The task is to find which of 11 crystals that contain silver has a Fermi velocity of 2.95 ×10⁵ m/s, within 0.50 ×10⁵ m/s. The Fermi velocity is calculated with PBE+D3(BJ) in GPAW, one candidate at a time.

Previous calculations provide the mean nearest-neighbour distance for all candidates. They are shown in the table that follows.

```
candidate  structure  mean nearest-neighbour distance (Å)
ZnAg       CsCl type                                2.705
AgSe3         P4/mmm                                2.609
InAg         WC type                                2.937
Zn2AgAu      Heusler                                2.712
CdAg       CsCl type                                2.874
Cd2AgAu      Heusler                                2.879
AlAgNF          P3m1                                1.959
AgF2        fluorite                                2.343
InAgNF          P3m1                                2.187
LuAg       CsCl type                                3.045
Mg2AgAu      Heusler                                2.817
```

The choice is guided by what earlier results show for crystals that contain silver: a larger mean nearest-neighbour distance usually comes with a higher Fermi velocity. The first candidate is CdAg, whose Fermi velocity comes out as 14.57 ×10⁵ m/s. Too high. Following the rule of thumb, we choose InAgNF, whose mean nearest-neighbour distance of 2.187 Å is smaller, and find 3.64 ×10⁵ m/s. The result lies above the target. We therefore turn to a crystal with a smaller mean nearest-neighbour distance, namely AlAgNF (1.959 Å), and obtain 3.20 ×10⁵ m/s. The result meets the target of 2.95 ×10⁵ m/s within the tolerance, and this crystal is the one sought.